The search concerns which of 8 crystals that contain selenium has a band gap of 0.64 eV to within 0.08 eV. Candidates are evaluated one by one using RPBE in VASP 6.6.1. The geometries used here were obtained from an earlier relaxation with LDA.

For every candidate, the mean atomic mass is already available and is listed below.

```
candidate,structure,mean atomic mass (u)
Hg8SeS7,P3m1,119.26
Cd8SeS7,P3m1,75.17
Pb5SeS4,I4/mmm,124.32
PdSe2,Pa-3,88.12
Mg8SeS7,P3m1,31.11
Zn8SeS7,P3m1,51.65
Cu8SeS7,P3m1,50.73
Y2CdSe4,spinel,86.59
```

Earlier results for crystals that contain selenium show that a higher mean atomic mass mostly goes with a smaller band gap, and this trend is used to guide the choice of candidates.

Pb5SeS4 is calculated first and gives 0.22 eV.

As the result is too low, Hg8SeS7 is calculated next, its mean atomic mass of 119.26 u being lower. It yields 0.00 eV.

Against the rule of thumb, Hg8SeS7 gives a value further from the target. The mean atomic mass is therefore not the only relevant factor, and further candidates are examined. As the result is too low, PdSe2 is calculated next, its mean atomic mass of 88.12 u being lower. It yields 0.00 eV.

The value falls short of the target, so a candidate with a lower mean atomic mass is chosen. For Y2CdSe4 (86.59 u), 0.64 eV is obtained.

This result is within the tolerance, so this crystal was identified as the one sought.